### Tuning the density of Pd (fcc) by share of Pd replaced by Pt

For Pd (fcc), the share of Pd replaced by Pt is adjusted until the calculated density lies within 0.5 g/cm³ of 16.4 g/cm³. All runs use r2SCAN in VASP. The set of permitted settings is restricted to 0, 25, 50, 75 and 100 %.

Starting at 75 %, the result is 18.9 g/cm³. This is too high. A single run does not show the direction of change, so a second run is made at 25 %, giving 14.2 g/cm³. The linear estimate based on the last two runs is 48 %. At 50 %, the nearest setting available, the result is 16.6 g/cm³. The value at 50 %, 16.6 g/cm³, satisfies the target of 16.4 g/cm³.